This section finds the biaxial strain in the (0001) plane at which Al4C3 (R-3m) has a volume per atom of 12.07 Å³, within 0.04 Å³. The runs use PET-OMAD-S in UPET. Values can be obtained at -1.5, 0, +1.5 and +3 %, but not in between.

Starting at 0 %, the value is 11.49 Å³. So far the value is too low. It is known that stretching a crystal usually gives it more volume. The search therefore moves to +3 %, which gives 12.07 Å³. This lies close enough to the target of 12.07 Å³. The search stops after two runs.